**Finding the share of N replaced by C that gives HfN (rock salt) a chosen volume per atom**

Which share of N replaced by C yields a volume per atom of 12.288 Å³ (within 0.040 Å³) for HfN (rock salt)? We answer with PBE calculations in Quantum ESPRESSO 7.5. The set of possible settings consists of 0, 33.3, 66.7 and 100 % and nothing in between.

The first run, at 100 %, gives 12.585 Å³. The run at the extreme setting returns a value above the target. This leaves settings on one side only, and the next candidate there is 66.7 %. It yields 12.311 Å³. With this run the target 12.288 Å³ is met within the tolerance. The search is complete after two runs.